**Finding a crystal with a target mean nearest-neighbour distance among crystals with the rock-salt structure**

Using PET-OMAD-S in UPET 0.3.1, we compute the mean nearest-neighbour distance of 10 crystals with the rock-salt structure one by one until a candidate reaches 2.9491 Å within 0.0300 Å. All candidates come with a known mean atomic mass, given in the following table.

```
candidate,mean atomic mass (u)
NiO,37.35
BAs,42.87
NiSe,68.83
ZnO,40.69
NiS,45.38
YAs,81.91
ScBi,126.97
TaGe,126.79
GaSi,48.90
ZrSb,106.49
```

Among crystals with the rock-salt structure, earlier results indicate that the mean atomic mass and the mean nearest-neighbour distance mostly rise together, with a higher mean atomic mass pointing to a larger mean nearest-neighbour distance. This guides the search.

1. The first candidate is ZrSb, whose mean nearest-neighbour distance comes out at 2.8874 Å.
2. Since the result is too low, the next candidate has a higher mean atomic mass. TaGe (126.79 u) gives 2.5976 Å.
3. Contrary to the rule of thumb, TaGe takes the value further from the target. The mean atomic mass evidently does not decide the outcome alone, and the search goes on. To bring the value up, we move to ScBi, which has a higher mean atomic mass (126.97 u). Its result is 2.9681 Å.

This crystal is therefore the one we look for, and the search ends.